Finding the biaxial strain in the (0001) plane that gives WMoSeS3 (P3m1) the wanted in-plane stress

Question: at which biaxial strain in the (0001) plane does WMoSeS3 (P3m1) reach an in-plane stress of 5.0 GPa, to within 0.6 GPa? The answer comes from PBE+D3(BJ) calculations run in GPAW. We only have calculations at -2, -1, +1 and +2 %, so those are the settings to choose from.

Starting at −1 %, we get −2.9 GPa.

So far the result is too low. We know that more stretching needs more tensile stress, so the search moves to +1 %. That run gives 2.7 GPa.

A straight line through the last two runs reaches the target at about +1.8 %. The nearest available setting is +2 %, which gives 5.1 GPa.

It is within the tolerance, so the search is done after three runs.